### Finding the pressure that gives NbN (WC type) a target density

We look for the pressure at which NbN (WC type) has a density of 8.25 g/cm³, within 0.01 g/cm³, and run PBE calculations in VASP to find it. The data set contains runs at 0, 2.5, 5 and 10 GPa only.

A first run at 0 GPa returns 8.12 g/cm³. The value so far is too low. Since pressure raises the density, the search moves to 2.5 GPa, which gives 8.19 g/cm³. A straight line through the last two runs reaches the target at about 4.6 GPa. The nearest available setting is 5 GPa, which gives 8.25 g/cm³. The target, 8.25 g/cm³, is reached within the tolerance, and the search stops.